**Pressure as a handle on the density of TaNbSi2 (R-3m)**

Which pressure gives TaNbSi2 (R-3m) a density of 8.45 g/cm³, within 0.03 g/cm³? Calculations with PBEsol in GPAW will tell us. Our options for the calculation are 0, 4, 8 and 12 GPa. Any answer has to be one of these.

The first run, at 8 GPa, gives 8.62 g/cm³. Here is the reasoning. The value is too high, and pressure raises the density. Following that, we pick 4 GPa and get 8.43 g/cm³. Here the result is inside the tolerance, and the search is done after two runs. Between the runs, an interpolation puts exactly 8.45 g/cm³ at about 4.42 GPa.